We looked for the pressure at which the lattice parameter a of YAlInN3 (I4mm) comes to 3.2865 Å, give or take 0.0030 Å. All runs were done with PBEsol in VASP. The available runs cover 0, 2.5, 5, 7.5 and 10 GPa, and nothing in between or beyond.

The first run, at 0 GPa, gives 3.2970 Å.

So far the result is too high. We know that pressure usually shortens the lattice parameters, so the search moves to 2.5 GPa. That run gives 3.2805 Å.

The results for 0 GPa and 2.5 GPa bracket the target of 3.2865 Å, and there is no setting between them. Neither is within the tolerance, so the search stops without a match. The nearest result is 3.2805 Å, from 2.5 GPa. Connecting the two results by a straight line, the target is met at about 1.6 GPa.